Crystals that contain magnesium: selection by mean nearest-neighbour distance

Goal: a mean nearest-neighbour distance of 2.71 Å, within 0.03 Å, among 11 crystals that contain magnesium. Method PBEsol, program VASP 6.6.1, one crystal per run. Candidates with their known mean atomic mass:

| candidate | mean atomic mass (u) |
|---|---|
| MgGeO3 (R-3c) | 29.0 |
| Mg2Ni (I4/mcm) | 35.8 |
| Mg3Cd5O8 (P3m1) | 47.7 |
| Mg3ZnCdTe5 (Pm) | 88.9 |
| CaMgTe2Se8 (I-4) | 79.3 |
| MgZn4Se4S (Imm2) | 63.4 |
| MgZnCd4N4 (P4/nmm) | 59.5 |
| Mg4Te2SeS (Aem2) | 57.9 |
| MgCd5S6 (Cm) | 64.9 |
| MgAg2SiSe4 (I-4) | 73.0 |
| MgZn4CdS6 (C2) | 49.2 |

For crystals that contain magnesium, earlier results give a trend: where the mean atomic mass is higher, the mean nearest-neighbour distance is mostly larger. The choice of candidates follows this.

Run 1, MgZnCd4N4: mean nearest-neighbour distance 2.09 Å. Below target, so higher mean atomic mass next: Mg3ZnCdTe5, mean atomic mass 88.9 u, gives 2.73 Å. This crystal fits. No further candidates checked.